Our target is a volume per atom of 25.48 Å³ for PbSe (rock salt), with a tolerance of 0.30 Å³. The quantity to vary is the share of Pb replaced by Cd. Calculations are done with r2SCAN in the unnamed plane-wave code. Only the settings 0, 25, 50, 75 and 100 % are available for the calculations.

Step 1: run at 0 %. The value is 29.47 Å³. The first setting lies at the end of the range. Its value is too high. So the search continues on the one side that is left, with 50 %. This gives 26.30 Å³. The last step went the right way, but not far enough. We continue to 100 %. This gives 22.98 Å³. The target lies between the results at 50 % and 100 %. So we try 75 %, which lies between them. It gives 24.60 Å³. Look at the neighbouring settings 50 % and 75 %. Their results bracket 25.48 Å³. Both miss the tolerance. The best available choice is 50 %, at 26.30 Å³. Interpolating linearly gives an estimate of about 62 %.